### HfTiNi2Sn2 (Pmn2_1): biaxial strain in the (100) plane required for a target volume per atom

At what biaxial strain in the (100) plane does the volume per atom of HfTiNi2Sn2 (Pmn2_1) come to 18.61 Å³, within 0.07 Å³? This is settled by calculations with PBE in the unnamed plane-wave code. Calculations are available only at 0, +1.5, +3 and +4.5 %.

The search starts at 0 %, which gives 18.38 Å³. Since stretching a crystal usually gives it more volume and the present value is too low, +1.5 % is the natural next setting. It yields 18.73 Å³. The target of 18.61 Å³ lies between the results for the neighbouring settings 0 % and +1.5 %, yet neither comes within the tolerance. The closer is +1.5 %, with 18.73 Å³, and a straight line between the two results reaches the target at about +1.0 %.